## Searching among crystals of space group P4mm for a target maximum zone-centre phonon frequency without LO shift

Which of 10 crystals of space group P4mm has a maximum zone-centre phonon frequency without LO shift of 341.6 cm⁻¹, to within 20.0 cm⁻¹? To answer this, the maximum zone-centre phonon frequency without LO shift is calculated with PBEsol in VASP for one candidate at a time. The table below lists the mean nearest-neighbour distance of each candidate, taken from earlier calculations.

| candidate | mean nearest-neighbour distance (Å) |
|---|---|
| ScAl2GaN4 | 2.0124 |
| LiNbO3 | 1.9254 |
| Mg2ZnCdSe4 | 2.6848 |
| BaHfS3 | 2.6639 |
| MgHfO3 | 2.0098 |
| Al3NiRhIr | 2.5359 |
| Na2Zn2SiSe | 2.6708 |
| ScBiO3 | 2.0568 |
| BaZr2PbO6 | 2.1897 |
| Nb2Si2CN | 2.0538 |

The choice is guided by a trend in earlier results for crystals of space group P4mm: those with a larger mean nearest-neighbour distance mostly show a lower maximum zone-centre phonon frequency without LO shift.

1. The first candidate is Al3NiRhIr, for which the maximum zone-centre phonon frequency without LO shift comes out as 418.5 cm⁻¹.
2. The result lies above the target. A candidate with a larger mean nearest-neighbour distance is therefore selected, namely BaHfS3, at 2.6639 Å, and its calculation yields 346.4 cm⁻¹.

Accordingly, this is the crystal that was looked for, and no further candidates need be examined.